To find the biaxial strain in the (001) plane giving W (bcc) a volume per atom of 15.516 Å³ (tolerance 0.040 Å³), a series of PBE calculations was carried out in GPAW 26.7.0. Results can only be obtained for -4.5, -3, -1.5 and 0 %.

A first run at 0 % yields 16.102 Å³.

At this stage the result is too high. It is known that stretching a crystal usually gives it more volume, so the search moved to −3 %, which gave 15.535 Å³.

The result is within the tolerance, and no further runs are needed.